Here it is shown how one of 11 point defects in crystals that contain nitrogen can be found with a defect formation energy within 0.300 eV of 7.710 eV. Each calculation is made with PBEsol in VASP and covers a single candidate. The table below gives the outward shift of the neighbours for each candidate, as obtained in earlier calculations.

```
candidate  crystal structure                                               defect  mean outward shift of neighbours (Å)
ScInN2                 P-3m1           N vacancy (next to 6 Sc), cell of 35 atoms                                  0.10
ZrHfCN                  P3m1                    C-on-N antisite, cell of 36 atoms                                  0.00
Ti8CN3                 P-4m2            N vacancy (site 2 of 2), cell of 23 atoms                                  0.03
Si3Ge3N8                 P-6                   N-on-Ge antisite, cell of 28 atoms                                 -0.20
AlIn3PN3                  Pm     P-on-In antisite (site 2 of 3), cell of 32 atoms                                 -0.41
Ga5InN6                   R3           Ga vacancy (site 2 of 3), cell of 23 atoms                                  0.19
TaNbCN                  P3m1                  Ta-on-Nb antisite, cell of 36 atoms                                 -0.01
AlGa2N3                   Cm    Al-on-Ga antisite (site 3 of 4), cell of 24 atoms                                 -0.04
Ge2SiN4                 Imma  N vacancy (next to 2 Ge and 2 Si), cell of 27 atoms                                  0.01
Zr5CN4                  C2/m            N vacancy (site 2 of 2), cell of 29 atoms                                  0.08
Hf2TaNbN4               P3m1           Hf vacancy (site 2 of 2), cell of 31 atoms                                  0.06
```

From earlier results it is known that, for point defects in crystals that contain nitrogen, the defect formation energy is mostly higher when the outward shift of the neighbours is larger. This rule, which is limited to point defects in crystals that contain nitrogen, is followed here. The first candidate is the N vacancy in ScInN2, for which a defect formation energy of 3.757 eV is obtained. A larger outward shift of the neighbours should bring the value up, so the Ga vacancy in Ga5InN6 is chosen, with 0.19 Å. Its result is 7.617 eV. The target, 7.710 eV, is met within the tolerance, so the search ends with this crystal after two runs.